The aim was to find the strain along [11-20] under uniaxial stress at which the density of Ga2In2Sb3P (R3m) reached 5.11 g/cm³, within 0.01 g/cm³. This was determined by calculations with PBE in the unnamed plane-wave code. At no setting other than 0, +1.5, +3 and +4.5 % was a run possible.

At 0 %, the starting point, the result was 5.16 g/cm³. The value so far was too high. Since stretching a crystal usually lowers its density, the next run used +1.5 %, which gave 5.14 g/cm³. The change was in the right direction but too small. A run further along, at +3 %, gave 5.10 g/cm³. This lay within the tolerance, and no further settings were tried. An interpolation between the runs gave about +2.62 % as the setting for exactly 5.11 g/cm³.